The minimum direct gap of AlGa2InSb4 (Pmm2) was calculated with the unnamed plane-wave code at the r2SCAN level for several values of the pressure, until a value of 0.930 eV was reached within 0.020 eV. Only the settings 0, 2, 4 and 6 GPa could be sampled in the calculations.

At 0 GPa, a value of 0.545 eV was obtained. The first run was performed at an end of the range of settings and fell short of the target. The remaining candidates therefore lay on one side only, and the calculation was repeated with 4 GPa, giving 0.934 eV. This result agrees with the target within the tolerance, so that no further runs were required. Interpolation between the runs places a value of exactly 0.930 eV at about 3.96 GPa.